Finding the share of Ti replaced by Ga that gives Ti (hcp) a chosen distance to the site's neighbours

We look for the share of Ti replaced by Ga at which Ti (hcp) has a distance to the site's neighbours of 2.828 Å, within 0.001 Å, using PBEsol in the unnamed plane-wave code. Only the settings 0, 2.08, 3.12 and 5.56 % are available for runs.

At 2.08 %, the first result is 2.832 Å. This is too high, and one run does not tell us which way to go. A second run at 5.56 % gives 2.823 Å.

A linear estimate from the last two runs puts the target near 3.6 %. We run at 3.12 %, the closest setting available, and get 2.829 Å. This result is close enough to 2.828 Å, so we stop here.